This search covers 12 crystals that contain barium. The target is an elastic constant C13 of 16.0 GPa, within 4.0 GPa, and each candidate gets its own SevenNet-l3i5 run in SevenNet 0.13.0.

We already have the formation energy of every candidate from earlier calculations. The table shows them.

| candidate | structure | formation energy (eV/atom) |
|---|---|---|
| Ba3ZnP2O | P4/mmm | -1.29 |
| BaPbF4 | R-3m | -3.17 |
| BaMg4Si3 | P4/mmm | -0.26 |
| BaSrTa2O6 | P4/mmm | -2.87 |
| Ba2CuS3 | P-6 | -1.18 |
| BaHf2PbO6 | P4/mmm | -2.96 |
| Ba3MgP2O | P4/mmm | -1.26 |
| BaRuBi2 | I4/mmm | -0.35 |
| BaZrAl2O6 | P4/mmm | -2.84 |
| Ba2NbInO6 | P4/mmm | -2.50 |
| BaCaRu2O6 | P4/mmm | -1.68 |
| BaAlGaO3F2 | P-62c | -2.90 |

For crystals that contain barium, those with a higher formation energy mostly have a lower elastic constant C13. We use this to choose the next candidate.

We start with Ba3MgP2O, which gives 22.1 GPa. Since the result is too high, the next candidate has a higher formation energy: Ba2CuS3, at -1.18 eV/atom, giving 14.0 GPa. That is the crystal we were after. The search ends.